### Finding the pressure that gives TiNi2Sn (Heusler) a desired volume per atom

For TiNi2Sn (Heusler), the pressure is sought at which its volume per atom comes to 13.21 Å³, within 0.03 Å³, by means of PBEsol calculations performed with VASP. Calculations are available only at 0, 2, 4, 6 and 8 GPa, so the answer can be given only in terms of these settings.

A first calculation at 0 GPa gives a value of 13.76 Å³. The value obtained so far is too high, and since pressure lowers the volume per atom, the next run was placed at 2 GPa, which gave 13.61 Å³. The last two runs, joined by a straight line, suggest that the target lies at about 7.3 GPa. The next run therefore uses 8 GPa, the nearest setting available, and gives 13.20 Å³. With this value inside the tolerance, the search is complete, having taken three runs in total.